Determination of the biaxial strain in the (001) plane at which SrCaTi2O6 (I-42m) attains a specified volume per atom

Calculations with PBEsol in GPAW are used to establish the biaxial strain in the (001) plane that gives SrCaTi2O6 (I-42m) a volume per atom of 11.25 Å³, to within 0.03 Å³. Only the settings -4.5, -3, -1.5 and 0 % can be used for runs.

At 0 %, a value of 11.47 Å³ is obtained. Because stretching a crystal usually gives it more volume, a value that is too high indicates on which side the search should continue. Accordingly, -1.5 % is tried next, and 11.24 Å³ is obtained. The result agrees with the target, 11.25 Å³, to within the tolerance. The search is therefore stopped.